**Selection among crystals that contain magnesium by band gap**

The task is to find, among 9 crystals that contain magnesium, one with a band gap of 1.2 eV ± 0.1 eV. The candidates are calculated one after another with HSE06 in VASP. The structures were not relaxed with the method used here but were obtained earlier with PBEsol. The mean atomic mass of each candidate is known beforehand. The values are:

```
candidate   structure  mean atomic mass (u)
YbMg2Sb2        P-3m1                    93
Y2MgS4         spinel                    47
MgAg2GeS4       I-42m                    55
MgZnSeS          P3m1                    50
MgCd3Se2S2       Amm2                    73
MgSc4ZnO8       F-43m                    28
MgWO4        I4_1/amd                    45
Mg2Zn2Te3S       Pmm2                    74
MgZnSn2O6          R3                    42
```

For crystals that contain magnesium, earlier results suggest that a higher mean atomic mass usually comes with a smaller band gap, so the choice follows that trend. The first candidate is MgWO4. Its band gap comes out as 5.8 eV. The result is above the target. The next candidate should have a higher mean atomic mass, and YbMg2Sb2 (mean atomic mass 93 u) gives 1.2 eV. Its result lies within the tolerance, so this is the crystal that was looked for.